# Matching a required band gap within crystals that contain yttrium

Goal: among 9 crystals that contain yttrium, find one with a band gap of 0.7 eV within 0.1 eV. The band gap is computed with PBE in Quantum ESPRESSO for one candidate after another.

For each candidate, the mean nearest-neighbour distance is known from earlier calculations:

```
candidate          mean nearest-neighbour distance (Å)
YScInN3 (Imm2)                                   2.308
YTe (WC type)                                    3.119
YAlN2 (P4/mmm)                                   2.295
YSc3In4O12 (R3)                                  2.113
Y2PN (P4/mmm)                                    2.662
Y4PClO4 (C2/m)                                   2.357
YPb3 (Cu3Au type)                                3.461
YPbPS (P4/mmm)                                   2.905
Y2ScAlO6 (P-6m2)                                 2.027
```

Earlier results for crystals that contain yttrium show that those with a larger mean nearest-neighbour distance mostly have a smaller band gap. This relation guides the choice among the candidates.

1. The first candidate is Y2ScAlO6, with a band gap of 3.1 eV.
2. That is too high, so the next candidate should have a larger mean nearest-neighbour distance. I chose YPbPS, whose mean nearest-neighbour distance is 2.905 Å. It gives 0.0 eV.
3. A straight line through the last two results puts the target at a mean nearest-neighbour distance of about 2.707 Å. Of the remaining candidates, Y2PN comes nearest (2.662 Å), and it gives 0.0 eV.
4. The value lies below the target, which points to a smaller mean nearest-neighbour distance. The next candidate is Y4PClO4, with 2.357 Å, and it yields 0.7 eV.

That is within tolerance of the target, so this is the crystal the search was for.